This page tracks a search: what biaxial strain in the (001) plane brings the minimum direct gap of Sr2ZrHfO6 (I4/m) to 7.004 eV, to within 0.005 eV? The calculations use GLLB-SC in GPAW. We take the structures from an earlier relaxation with PBE. Only -1.5, -1, -0.5 and 0 % are available as settings for the runs.

The first run, at -1.5 %, gives 7.021 eV.

We begin at the edge of the range and get a value that is too high. This leaves one direction open, so we continue with -0.5 % and obtain 6.963 eV.

Fitting a straight line to the last two runs puts the target near -1.21 %. We take -1 %, the closest setting, which yields 7.001 eV.

This meets the target of 7.004 eV within the tolerance, which ends the search after three runs.